## Pressure required for a given density in MgH2 (rutile)

The search determines the pressure at which the density of MgH2 (rutile) reaches 1.57 g/cm³ to within 0.01 g/cm³, using LAK calculations in VASP 6.6.1. Values exist only at 0, 2.5, 5 and 7.5 GPa, with no intermediate settings.

A first calculation at 7.5 GPa yields 1.63 g/cm³. With the current value too high, the search moves to 5 GPa, because pressure raises the density. This setting gives 1.57 g/cm³. This is within the tolerance of the target, and the search ends.